The question: at which strain along [0001] under uniaxial stress does the density of GaN (wurtzite) reach 5.908 g/cm³, within 0.005 g/cm³? Calculations with PBE in Quantum ESPRESSO answer it. Only the settings -3, -2, -1 and 0 % are open to us.

The search starts at −1 %, which gives 5.949 g/cm³. So far the value is too high. We know that stretching a crystal usually lowers its density. The search therefore moves to 0 %. The result is 5.911 g/cm³. This meets the target within the tolerance. The search took two runs.